At which thickness of a film with (100) faces does the electron affinity of Al4GaP5 (I-4) reach 4.732 eV, within 0.020 eV? Calculations with PBEsol in Quantum ESPRESSO 7.5 answer this. Only the values 4.3, 8.6, 13 and 17.3 Å can be sampled in the calculations.

A first run at 8.6 Å yields 4.915 eV. The result is above the target. A single run cannot show the direction, so the next run is at 4.3 Å. It gives 5.092 eV. The last step went the wrong way. The next run is at 13 Å, on the other side, and gives 4.768 eV. The value moved toward the target but did not reach it. The next run goes further, to 17.3 Å. It gives 4.724 eV. This is within the tolerance of the target. The search ends here.

The table below lists all runs in the order in which they were made.

| thickness (Å) | electron affinity (eV) |
|---|---|
| 8.6 | 4.915 |
| 4.3 | 5.092 |
| 13 | 4.768 |
| 17.3 | 4.724 |